## Selecting one of the point defects in crystals that contain tungsten by its change in volume per atom

To find which of 14 point defects in crystals that contain tungsten has a change in volume per atom of -1.499 % within 0.200 %, I calculated the candidates one by one with rev-vdW-DF2 in VASP 6.6.1. The distance to the site's neighbours of each candidate is known from earlier calculations and is listed below.

| candidate | crystal structure | defect | mean distance to neighbours (Å) |
|---|---|---|---|
| WMoTe2SeS | P3m1 | As-doped, cell of 24 atoms | 2.53 |
| Nb2WMoS8 | Pmm2 | 25% Bi | 2.67 |
| WMo3Te6S2 | P-6m2 | Cl-doped, cell of 36 atoms | 2.59 |
| WMo3Te6Se2 | Pmm2 | Fe-doped, cell of 24 atoms | 2.65 |
| NbWSe4 | P-6m2 | P-doped, cell of 24 atoms | 2.43 |
| W2Se3S | P3m1 | As-doped, cell of 24 atoms | 2.56 |
| WMo3Te4Se4 | P3m1 | Bi-doped, cell of 48 atoms | 2.89 |
| WMoSe4 | P-6m2 | Sb-doped, +2.4% biaxial strain in the (0001) plane, cell of 24 atoms | 2.69 |
| TaWSe4 | P-3m1 | As-doped, cell of 36 atoms | 2.58 |
| NbW2MoSe8 | P-6m2 | 25% Bi | 2.97 |
| W5Te4Se2S4 | Cm | 20% Sb | 2.79 |
| WMoTe3S | P3m1 | In-doped, cell of 24 atoms | 2.79 |
| W4Te3Se5 | P3m1 | 20% P | 2.41 |
| WMo3Te4S4 | P3m1 | Sb-doped, cell of 36 atoms | 2.78 |

For point defects in crystals that contain tungsten, earlier calculations show that the change in volume per atom mostly rises with the distance to the site's neighbours: a larger distance to the site's neighbours usually comes with a larger change in volume per atom. This guided my choice. The first candidate is NbW2MoSe8 with 25% Bi, whose change in volume per atom comes out as 3.292 %. Because this is too high, I picked Nb2WMoS8 with 25% Bi next, with a smaller distance to the site's neighbours (2.67 Å). The calculation yields 4.052 %. The result for Nb2WMoS8 with 25% Bi moved away from the target, contrary to the rule of thumb, so the distance to the site's neighbours is clearly not the only factor. I continued the search from here. Since the result exceeds the target, the next candidate has a smaller distance to the site's neighbours. I took W4Te3Se5 with 20% P (2.41 Å) and obtained -1.399 %. That is within the tolerance of the target, and I stopped the search at this crystal.